The question is at which strain along [001] under uniaxial stress the band gap of ZnCdSnO4 (Pmma) reaches 0.847 eV, within 0.002 eV. I answered it with calculations using MS2 in VASP. The crystal structures had been relaxed with r2SCAN before these calculations. Keep in mind that calculations could only be done for -3, -2, -1 and 0 %.

Starting at 0 %, the result is 0.748 eV. With the first run at the end of the range already too low, the search could only move one way. Running −2 % gave 0.841 eV.

Continuing in the same direction to −3 % gives 0.847 eV. That matches 0.847 eV within tolerance, so the search is done.